Here's a search for the strain along [0001] under uniaxial stress at which K2PdC2 (P-3m1) has a mean nearest-neighbour distance of 2.1030 Å (tolerance 0.0004 Å). All runs are PET-OMAD-S, done in UPET. Keep in mind that runs are only possible at 0, +0.5, +1 and +1.5 %, so the answer has to be one of those settings.

At 0 %, the first calculation comes out at 2.0953 Å. As the value is too low and stretching a crystal usually moves its atoms apart, the search shifts to +1 %. That run gave 2.1006 Å. From the last two runs, a linear estimate gives about +1.45 %. The next run is at +1.5 %, the closest setting available, and it gives 2.1033 Å. Good enough, as it's inside the tolerance, and the search ends there.

Below is the full list of runs, in the same order as they were carried out.

| strain (%) | mean nearest-neighbour distance (Å) |
|---|---|
| 0 | 2.0953 |
| 1 | 2.1006 |
| 1.5 | 2.1033 |